# Mean nearest-neighbour distance of LaCrAsO (P4/nmm) versus pressure: search for a target value

Runs with PET-OMat-S in UPET determine at which pressure the mean nearest-neighbour distance of LaCrAsO (P4/nmm) comes to 2.4114 Å, within 0.0010 Å. Results can be obtained for 0, 1.5, 3 and 4.5 GPa, but not for intermediate or other settings.

The run at 0 GPa comes first and gives 2.4147 Å. As the value is too high and pressure usually brings the atoms closer together, the next run uses 3 GPa. The result is 2.3965 Å. With the target bracketed by 0 GPa and 3 GPa, the run at 1.5 GPa gives 2.4119 Å. This lies within the tolerance, and the search is complete.